It is to be determined which of 14 crystals of three elements reaches a band gap of 2.458 eV, with a tolerance of 0.100 eV. The calculations are run one candidate at a time in VASP, with HSE06+D3.

The volume per atom of each candidate, known from earlier calculations, is listed in the table below.

| candidate | structure | volume per atom (Å³) |
|---|---|---|
| Cu2SnCl6 | R-3 | 24.1 |
| PtSn3S8 | P-3m1 | 22.1 |
| SiSeS | P2/m | 20.0 |
| Zr2Se3S | P-3m1 | 25.3 |
| As2Te2S | R-3m | 25.0 |
| WMoS4 | Cm | 17.8 |
| ZrHfSe6 | P-1 | 24.0 |
| In2TeSe | P3m1 | 33.3 |
| H27SeC17 | P-1 | 8.4 |
| GaBN2 | P-6m2 | 13.4 |
| Zr3HfSe12 | Cm | 24.1 |
| ZrSeS | P1 | 24.7 |
| AuCN | R3m | 20.7 |
| H7C11N | P2_1/c | 9.3 |

For crystals of three elements, earlier results indicate that the band gap is mostly smaller when the volume per atom is larger. This trend was applied when selecting candidates. First, H7C11N is tried, giving 2.910 eV. Too high a value is found, so the search moves to a larger volume per atom. For GaBN2, with 13.4 Å³, 2.767 eV is obtained. Following a straight line through the last two results, a volume per atom of about 22.3 Å³ should fit. PtSn3S8, with 22.1 Å³, is the nearest remaining and gives 2.396 eV. The target of 2.458 eV is met within the tolerance, so this crystal is the one that was looked for.